Let's find, for TaW2MoN4 (P3m1), the strain along [1-100] under uniaxial stress at which the volume per atom is 10.05 Å³, allowing 0.01 Å³ either way. The calculations are done with PBEsol in VASP 6.6.1. The runs available to us cover -3.6, -2.4, -1.2 and 0 %, and nothing in between.

We start at 0 % and get 10.11 Å³. With the value too high, and given that stretching a crystal usually gives it more volume, the next setting to try is -2.4 %. It gives 9.99 Å³. A straight line through the last two runs hits the target at about -1.2 %. The nearest available setting is -1.2 %, and there we get 10.05 Å³. So we are within the tolerance of the target and can stop here.

Putting it all together, this table has each run in sequence, first to last.

| strain (%) | volume per atom (Å³) |
|---|---|
| 0 | 10.11 |
| -2.4 | 9.99 |
| -1.2 | 10.05 |